For Si3GeC6 (Cm), we are looking for the biaxial strain in the (010) plane that gives a mean nearest-neighbour distance of 1.727 Å within 0.002 Å. Each run is a PBE calculation in GPAW 26.7.0. Runs are only possible at -2.4, -1.2, 0, +1.2 and +2.4 %.

The first run, at -1.2 %, gives 1.721 Å. So far the result is too low. Since stretching a crystal usually moves its atoms apart, we moved to 0 % next, and that gave 1.728 Å. That is within the tolerance, so the search ends here after two runs.